How we picked a crystal by its Young's modulus from crystals of space group Pm

Here the task was to find, among 11 crystals of space group Pm, a crystal with a Young's modulus of 89.3 GPa (tolerance 6.0 GPa). We worked through them one by one with PET-OMAD-S calculations in UPET. From earlier calculations we already had the formation energy of each candidate, listed below.

```json
[
  {"candidate": "Si12GeC3", "formation energy (eV/atom)": 0.22},
  {"candidate": "Cd3Pd3Bi2", "formation energy (eV/atom)": -0.22},
  {"candidate": "Sc3Ga3In2N8", "formation energy (eV/atom)": -0.85},
  {"candidate": "Hf5Pt3Si8", "formation energy (eV/atom)": -0.70},
  {"candidate": "TiNb2CN2", "formation energy (eV/atom)": -1.00},
  {"candidate": "AlGaIn6N8", "formation energy (eV/atom)": -0.21},
  {"candidate": "AlIn3As3P", "formation energy (eV/atom)": -0.26},
  {"candidate": "AlGa3SbAs2P", "formation energy (eV/atom)": -0.28},
  {"candidate": "GaIn3SbN3", "formation energy (eV/atom)": 0.16},
  {"candidate": "Hf2Si3GeN8", "formation energy (eV/atom)": -1.11},
  {"candidate": "TiNbMo2Si8", "formation energy (eV/atom)": -0.45}
]
```

We relied on a trend from earlier results for crystals of space group Pm: a higher formation energy mostly came with a lower Young's modulus.

The first candidate was TiNbMo2Si8, and its Young's modulus came out as 219.4 GPa. That was too high, so the next crystal had a higher formation energy. It was GaIn3SbN3, with 0.16 eV/atom, and it gave 72.0 GPa. To bring the value up, the next pick had a lower formation energy. It was Cd3Pd3Bi2, whose formation energy was -0.22 eV/atom, and the result was 54.1 GPa. Cd3Pd3Bi2 broke the rule of thumb and moved away from the target, so more than formation energy was at play. The search went on. With the result below the target, we chose AlGa3SbAs2P, which had a lower formation energy at -0.28 eV/atom, and got 87.5 GPa. So this was the crystal we had been looking for.